**Tuning the volume per atom of MgZn4S5 (R3m) by biaxial strain in the (0001) plane**

The biaxial strain in the (0001) plane giving a volume per atom of 20.76 Å³ ± 0.02 Å³ for MgZn4S5 (R3m) is sought. Runs are made with PBE in VASP. The available settings are limited to 0, +0.5, +1 and +1.5 %.

A first run at +1 % gives 21.03 Å³. Result so far: too high. It is known that stretching a crystal usually gives it more volume. Accordingly, 0 % was run next and gave 20.75 Å³. This is within the tolerance, and the search ends. The interpolated setting for 20.76 Å³ is about +0.036 %.